This search goes through 8 crystals of the CdI2 type to find one with a Fermi velocity of 2.8 ×10⁵ m/s within 0.1 ×10⁵ m/s. Candidates are calculated one by one using optB88-vdW in VASP 6.6.1. The crystal structures had been relaxed with PBE+D3(BJ) before these calculations. We already know the mean atomic mass of all candidates. Here it is:

```
candidate  mean atomic mass (u)
PdS2                       56.8
VSe2                       69.6
TaSe2                     113.0
IrS2                       85.4
NbS2                       52.3
TiCl2                      39.6
CoO2                       30.3
ZrTe2                     115.5
```

Among crystals of the CdI2 type, a higher mean atomic mass mostly goes with a higher Fermi velocity, according to earlier results. That helps us decide which candidate to try. For TaSe2, the first crystal we try, the result is 5.6 ×10⁵ m/s. We are above the target. The next crystal, NbS2, has a lower mean atomic mass (52.3 u) and gives 4.7 ×10⁵ m/s. Too high. We pick CoO2, whose mean atomic mass is lower at 30.3 u, and obtain 1.6 ×10⁵ m/s. From a straight line through the last two results, the target should sit at a mean atomic mass of about 38.8 u. TiCl2, with 39.6 u, is the nearest remaining candidate and gives 2.8 ×10⁵ m/s. This crystal meets the target of 2.8 ×10⁵ m/s within the tolerance, so we stop after four runs.